Which thickness of a hydrogen-capped film with (10-10) faces gives Si (P6_3/mmc) an electron affinity of 3.620 eV? We accept results within 0.010 eV. The calculations use VASP 6.6.1 with HSEsol. The structures used here come from an earlier relaxation with PBEsol. Only a fixed set of settings can be used. These are 6.6, 10, 13.3 and 16.6 Å.

Our first calculation is at 10 Å. It yields 3.556 eV. Too low. With only one point, the direction is unclear. A run at 16.6 Å gives 3.665 eV. The runs at 10 Å and 16.6 Å bracket the target. The next run is at 13.3 Å, in between. The result is 3.626 eV. This meets the target. The search is over after three runs.